**Computational search for a given effective electron mass in crystals of three elements**

r2SCAN calculations in GPAW are used to identify, among 13 crystals of three elements, a crystal whose effective electron mass equals 0.50 mₑ within 0.10 mₑ. One candidate is calculated at a time. All calculations were carried out on structures previously relaxed with PBE.

Earlier calculations provide the minimum direct gap of every candidate, and these values are collected below.

| candidate | minimum direct gap (eV) |
|---|---|
| Rb2NiF6 (Fm-3m) | 2.45 |
| Mg2GeO4 (P-3m1) | 4.02 |
| CaHfO3 (cubic perovskite) | 4.59 |
| YSc2N3 (P-3m1) | 1.16 |
| Ge2N2O (Cmc2_1) | 3.22 |
| AlGa4P5 (I-4) | 2.47 |
| ZrSO (half-Heusler) | 1.92 |
| K2NiF6 (Fm-3m) | 2.40 |
| GaInN2 (Cm) | 0.70 |
| AlAgTe2 (I-42d) | 1.54 |
| LiTlF4 (R-3m) | 3.41 |
| Al3Sb2As (P3m1) | 0.76 |
| Al5BN6 (R3) | 4.95 |

For crystals of three elements, it is known from earlier results that the effective electron mass is mostly larger where the minimum direct gap is larger. This relation is applied when candidates are chosen.

For AlAgTe2, chosen as the starting candidate, the effective electron mass is found to be 0.13 mₑ.

The value falls short of the target, so a candidate with a larger minimum direct gap is chosen. For ZrSO (1.92 eV), 0.54 mₑ is obtained.

The target of 0.50 mₑ is thus met by this crystal, and no further candidates were examined.